The strain along [0001] under uniaxial stress at which K4CdP2 (R-3m) reaches a target mean nearest-neighbour distance

At which strain along [0001] under uniaxial stress does the mean nearest-neighbour distance of K4CdP2 (R-3m) come to 2.883 Å, within 0.002 Å? I answered this with calculations using LDA in VASP. Only 0, +1, +2 and +3 % can be used as settings.

Starting at 0 %, I obtain 2.848 Å. At this point the result was too low. It is known that stretching a crystal usually moves its atoms apart, so the next run used +1 % and gave 2.859 Å. A straight line through the last two runs reaches the target at about +3.2 %. The nearest available setting is +3 %, which gives 2.884 Å. This falls within the tolerance, which ends the search after three runs.